We ask what shear strain between [110] and [001] brings the Fermi velocity of Sn (I4_1/amd) to 14.47 ×10⁵ m/s, allowing a deviation of 0.02 ×10⁵ m/s. The answer is sought through calculations with mTASK in VASP. The geometries on which these values rest were obtained earlier by relaxation with r2SCAN. The calculations, however, can be carried out only at the settings 0, +2.25, +4.5 and +6.75 %, and the answer must therefore be sought among these values.

The first run, at +2.25 %, gives 14.56 ×10⁵ m/s.

The value so far lies above the target, but one run alone does not reveal the direction in which to move, so a second is made at +4.5 %, giving 14.47 ×10⁵ m/s. This meets the target 14.47 ×10⁵ m/s within the tolerance, which concludes the search after two runs.